Calculations with PET-OMAD-S in UPET were used to determine the share of Pt replaced by Ir for which Pt (fcc) reaches a bulk modulus of 295.96 GPa, within 1.00 GPa. Calculations are available only at 0, 25, 50, 75 and 100 %, so the answer is limited to these settings.

Starting at 100 %, we obtain 385.71 GPa. With the first run at an extreme setting giving too high a value, there was only one way to go, and 75 % was run next, giving 326.09 GPa. The change was in the right direction but too small, and the next run, at 50 %, goes further. It gives 297.83 GPa. Since the value moved toward the target without reaching it, we went on to 25 %, which yields 295.32 GPa. The result falls within the tolerance, so no further runs are needed. In total the search took four runs.